Task: set the biaxial strain in the plane normal to [001] so that the pressure of Nb (bcc) is −2.6 GPa, within 0.2 GPa. Method: PBE. Program: the unnamed code. Only the settings -3, -2.5, -2, -1, -0.5, +0.5, +1, +1.5, +2, +2.5 and +3 % can be computed.

At −3 %, the first run gives 5.4 GPa. The value is too high. We know that stretching a crystal lowers the pressure in it. So we move to −0.5 %. The result is 0.8 GPa. A straight line through the last two runs reaches the target at about +1.35 %. The nearest available setting is +1.5 %. It gives −2.1 GPa. The last two runs define a straight line. It meets the target near +1.84 %. The closest setting is +2 %, which gives −2.7 GPa. The setting +2 % gives −2.7 GPa, which meets the target. The search used four runs.